I looked for the share of Cu replaced by Ag at which Mg3Cu5 (C222) has a formation energy of −0.0934 eV/atom, within 0.0100 eV/atom. The runs used PBEsol in SIESTA. Keep in mind that the settings are limited to 0, 40, 60, 80 and 100 %.

The first run, at 100 %, gave −0.1993 eV/atom.

My first run was at an end of the range. The value came out too low. That leaves settings on one side only, so I moved to 60 %. It gives −0.0887 eV/atom. So 60 % does it, with −0.0887 eV/atom. In total I needed two runs.